Finding the isotropic strain that gives CdS (zinc blende) the wanted band gap

Problem: at which isotropic strain does the band gap of CdS (zinc blende) reach 1.10 eV, to within 0.02 eV? We answer this with PBE calculations in the unnamed plane-wave code. Keep in mind that calculations are available only at -0.73, 0, +1.96 and +4.69 %, so the answer has to be one of these settings.

The first run, at +1.96 %, gives 0.91 eV. The value is below the target. With only one point we cannot yet tell the direction, so we try +4.69 %, which gives 0.73 eV. A linear estimate from the last two points puts the target near −0.92 %. We take the closest setting, −0.73 %, and obtain 1.09 eV. The target is met within the tolerance, and the search is complete.